**Picking out one of the crystals of space group P3m1 that contain germanium by its band gap**

The question is which of 8 crystals of space group P3m1 that contain germanium reaches a band gap of 1.32 eV, give or take 0.08 eV. Each candidate gets its own PBE0 calculation in PySCF. Before any of this, the crystal structures were relaxed using PBE. We start from the mean atomic mass of each candidate, which is already known:

```
candidate,mean atomic mass (u)
SiGe2C3,35
Si2Ge,43
CdGePN,58
Si3Ge5,56
SiGe2Sn3,88
SiGe7,67
SiGe5,65
SiGe4Sn,73
```

Here's a helpful pattern: among crystals of space group P3m1 that contain germanium, the mean atomic mass and the band gap tend to move in opposite directions. A higher mean atomic mass mostly means a smaller band gap.

We begin with Si3Ge5 and get a band gap of 1.55 eV. The value being too high, the search turns to CdGePN, which has a higher mean atomic mass (58 u). Its calculated value is 1.79 eV. So CdGePN took us further from the target, even though mean atomic mass said otherwise. Mean atomic mass is only a rough guide, and the search continues. Since the result is above the target, we pick SiGe5 with its higher mean atomic mass of 65 u. That gives 1.31 eV. So this is the crystal we were looking for.